Searching films with (010) faces for a given ionisation energy

Our goal is to find, among 13 films with (010) faces, a crystal with an ionisation energy of 7.73 eV, to within 0.10 eV. The ionisation energy is calculated with PBE in VASP 6.6.1, one candidate at a time. From earlier calculations, we already know the mean nearest-neighbour distance of each candidate:

| candidate | crystal structure | film | mean nearest-neighbour distance (Å) |
|---|---|---|---|
| AlGaTlP3(010) | Imm2 | 8.0 Å | 2.406 |
| In3SbP2(010) | Imm2 | 13.1 Å | 2.618 |
| Sc5InN6(010) | Cmmm | 6.8 Å | 2.216 |
| HfSnO4(010) | P2_1/m | 3.5 Å | 1.995 |
| AlGaIn2Sb4(010) | Cm | 9.1 Å | 2.734 |
| Ag2Te(010) | P2_1/c | 6.8 Å | 2.759 |
| ZrHfO4(010) | Pc | 5.3 Å | 2.005 |
| Al2GaAs3(010) | – | 12 Å, As at the surface | 2.468 |
| LuTaO4(010) | Pc | 10.2 Å | 1.954 |
| Ga2In3As5(010) | Cm | 4.2 Å | 2.501 |
| Sb4Te5Se(010) | C2/m | 8.5 Å | 2.777 |
| SiGeO4(010) | Cmmm | 12.4 Å | 1.811 |
| MgZn2CdO4(010) | Cm | 6.8 Å | 1.961 |

Earlier results give a useful rule for films with (010) faces: where the mean nearest-neighbour distance is larger, the ionisation energy is mostly lower. We let this guide the choice. Our first choice is ZrHfO4(010), and we get 7.18 eV. This is below the target. The next crystal is SiGeO4(010), whose mean nearest-neighbour distance of 1.811 Å is smaller. It gives 7.79 eV. This is the crystal we were looking for, so the search ends here.